Which of 12 crystals of space group P4/mmm has a minimum direct gap of 1.6 eV, within 0.1 eV? Runs with LDA in GPAW test one candidate at a time. The structures used here come from a relaxation with PBEsol. That step came first.

The mean atomic mass is already known for each candidate:

```
candidate   mean atomic mass (u)
LuBi2ClO4                     87
LuBi2IO4                      98
Mg3ZnO4                       25
Sr2HfTiO6                     50
KYTi2O6                       32
Cs2LiBiBr6                    96
Ba2TiPbO6                     63
Ba2SrTi3O9                    43
RbLiTa2O6                     55
SrCaSn2O6                     46
Ba2TaAlO6                     58
Li2AgN                        34
```

The choice uses a trend seen before in crystals of space group P4/mmm. Crystals of this kind with a higher mean atomic mass mostly have a smaller minimum direct gap.

The first candidate, SrCaSn2O6, gives 2.4 eV. This is too high. The next choice is Ba2TiPbO6, whose mean atomic mass is higher, at 63 u. It gives 0.4 eV. A straight line through the last two results puts the target at a mean atomic mass of about 53 u. Of the candidates left, RbLiTa2O6 comes nearest with 55 u, and it gives 2.1 eV. A straight line through the last two results puts the target at a mean atomic mass of about 57 u. Closest among those left is Ba2TaAlO6 (58 u), which gives 1.2 eV. Result: no match found. The target was 1.6 eV. The search rule and the completed runs place the expected mean atomic mass between 55 u and 58 u. None of the remaining candidates falls in that interval. Closest value: 1.2 eV, for Ba2TaAlO6.